### NbC (rock salt): finding the biaxial strain in the (001) plane that gives the wanted mean nearest-neighbour distance

Target: a mean nearest-neighbour distance of 2.2081 Å for NbC (rock salt), within 0.0010 Å. To get there, the biaxial strain in the (001) plane is changed and each run is calculated in SIESTA with PBEsol. The available settings are 0, +1, +2 and +3 %, and no others can be run.

The first setting tried is 0 %, which gives 2.2290 Å.

Too high on the first run, which already used an extreme setting. The remaining choices all lie on one side. Trying +1 %: 2.2220 Å.

On a linear estimate the target lies at about +3.0 %. The closest setting that can be run is +3 %: 2.2076 Å.

That is within the tolerance of the target, so the search stops here.